### Finding a crystal with the right ionisation energy among films that contain magnesium

Here there are 11 films that contain magnesium, and the goal is the one whose ionisation energy comes to 4.29 eV, within 0.10 eV. Each candidate is calculated separately with HSE06, using VASP.

From earlier calculations we already know the band gap of each candidate, which is listed here:

\begin{tabular}{lrrr}
\hline
candidate & crystal structure & film & band gap (eV) \\
\hline
Mg2ZnCdO4(11-20) & P3m1 & 8.3 Å & 2.895 \\
Mg2SbN3(100) & Cmc2\_1 & 5.1 Å & 2.424 \\
MgHgS2(010) & Cm & 10.3 Å & 2.663 \\
MgTe(11-20) & NiAs type & 8.4 Å & 2.548 \\
Mg3BN3(110) & P4/mmm & 10.9 Å & 1.500 \\
Mg2Zn3TeSe4(11-20) & R3m & 8.2 Å & 2.956 \\
Ba2MgAs2(100) & Cmc2\_1 & 9.1 Å & 1.043 \\
MgSnPbSe3(11-20) & P3m1 & 8.3 Å & 1.946 \\
Mg2CdHgTe4(11-20) & P3m1 & 6.9 Å & 2.550 \\
La2MgHfO6(11-20) & R-3 & 11.4 Å & 5.171 \\
Mg2CdSeS2(100) & Cmc2\_1 & 6.2 Å & 3.678 \\
\hline
\end{tabular}

Earlier results for films that contain magnesium show that a larger band gap mostly goes with a higher ionisation energy, and we use that to pick the next candidate.

1. The first candidate is MgHgS2(010), with an ionisation energy of 6.62 eV.
2. The value lies above the target. A crystal with a smaller band gap should help, so Ba2MgAs2(100) (1.043 eV) is next, giving 3.52 eV.
3. Following a straight line through the last two results lands at a band gap near 1.445 eV. Mg3BN3(110), at 1.500 eV, is the nearest remaining match, and it gives 4.26 eV.

So the search stops here, since this crystal is the one we were after, found after three runs.